**Screening crystals of space group P4/mmm for a given elastic constant C12**

We search 14 crystals of space group P4/mmm for an elastic constant C12 of 226.75 GPa, within 9.00 GPa, calculating one candidate at a time with PET-OMat-S in UPET.

For each candidate, the volume per atom is already known from previous calculations:

```
candidate  volume per atom (Å³)
Mn6GePb                    13.2
NbWC2                      10.9
TiAlAg2                    16.9
Mn6ZnGeC2                  11.1
ZnCdO2                     12.2
Mn5Co4Pd                   12.3
CdSnO2                     15.1
FeSi2                      12.5
LuGa2Pt                    18.1
Ba2MnHgS4                  30.5
TiVN2                       9.2
Zn2Al3Ni5                  12.0
W2TeO9                     14.2
TaAl3Ni2                   13.6
```

Within crystals of space group P4/mmm, earlier results link a larger volume per atom to a lower elastic constant C12 in most cases. This points the search to the next candidate. Starting with TiAlAg2, we obtain an elastic constant C12 of 78.25 GPa. Too low. The next candidate should have a smaller volume per atom, so we take TiVN2 (9.2 Å³). Its result is 223.93 GPa. This result lies within the tolerance, which identifies the crystal being searched for.